The question is at which share of Ir replaced by Ni the lattice parameter a of Ir (fcc) reaches 3.52 Å, within 0.02 Å. Calculations with PBE in VASP answer it. Runs are available only at the following settings: 0, 25, 75 and 100 %.

The search starts at 75 %. The value there is 3.61 Å. The result is too high. A second point is needed to find the direction. At 25 % the value is 3.81 Å. A straight line through the two latest points reaches the target at roughly 97 %. The setting 100 % comes closest. The run there gives 3.52 Å. The tolerance is met. The search is complete after three runs.